# The strain along [0001] under uniaxial stress at which ZnCd3Te2Se2 (P3m1) reaches the wanted mean nearest-neighbour distance

In this part we want to find the strain along [0001] under uniaxial stress at which the mean nearest-neighbour distance of ZnCd3Te2Se2 (P3m1) reaches 2.6617 Å, within 0.0010 Å. To answer this we ran calculations with PBE in the unnamed code. The calculations could be done at -4.5, -3, -1.5 and 0 % only.

The first run, at 0 %, gives 2.6773 Å.

Our current value is too high. From physics we expect that stretching a crystal usually moves its atoms apart. Following that, we chose -3 %, and it gave 2.6645 Å.

Since the last step helped but did not reach the target, we continued to -4.5 %, which gives 2.6587 Å.

In the end no setting worked. The settings -4.5 % and -3 % are neighbours, and 2.6617 Å falls between their results, yet both miss the tolerance. The nearest is -3 %, giving 2.6645 Å, and a linear interpolation puts the target at roughly -3.7 %.

Here are all of the runs from this section, listed in the order they were carried out.

| strain (%) | mean nearest-neighbour distance (Å) |
|---|---|
| 0 | 2.6773 |
| -3 | 2.6645 |
| -4.5 | 2.6587 |